# Finding a crystal with a given elastic constant C13 among crystals that contain carbon

Aim: among 10 crystals that contain carbon, find one with an elastic constant C13 of 157 GPa, within 5 GPa. Candidates are calculated one by one with PET-OMat-S in UPET.

Earlier calculations give the following formation energy for the candidates.

| candidate | formation energy (eV/atom) |
|---|---|
| HfNbC2 (P-6m2) | -0.1564 |
| TaAl2C2 (P6_3/mmc) | -0.1632 |
| HfTi3Al2C2 (P3m1) | -0.7116 |
| Zr2TaC (P6_3/mmc) | -0.3463 |
| LuIn3C3 (P6_3/mmc) | 0.4870 |
| GeSn2C (P6_3mc) | 0.6397 |
| Ta5C6 (P6_3/mcm) | -0.2338 |
| TiTa4NbC6 (P3m1) | -0.6764 |
| Zr2Nb2MoC5 (R-3m) | -0.5578 |
| ScMoC2 (P6_3/mmc) | -0.4740 |

Earlier results for crystals that contain carbon show that a higher formation energy mostly goes with a lower elastic constant C13. This guides the choice of the next candidate. Starting with LuIn3C3, the elastic constant C13 comes out as 53 GPa. A lower formation energy should raise the result. Candidate Zr2TaC (-0.3463 eV/atom) gives 81 GPa. Since the value is below the target, TiTa4NbC6 follows, with its lower formation energy of -0.6764 eV/atom. It gives 199 GPa. A straight line through the last two results puts the target at a formation energy of about -0.5589 eV/atom. Nearest among those left: Zr2Nb2MoC5 (-0.5578 eV/atom), giving 172 GPa. Straight-line estimate: formation energy -0.4919 eV/atom. Next: ScMoC2, at -0.4740 eV/atom. Result 148 GPa. Search ended without a match after five runs. From the results so far and the search rule, the wanted crystal should have a formation energy between -0.5578 eV/atom and -0.4740 eV/atom, but no untried candidate falls in that range. Closest result: ScMoC2, at 148 GPa.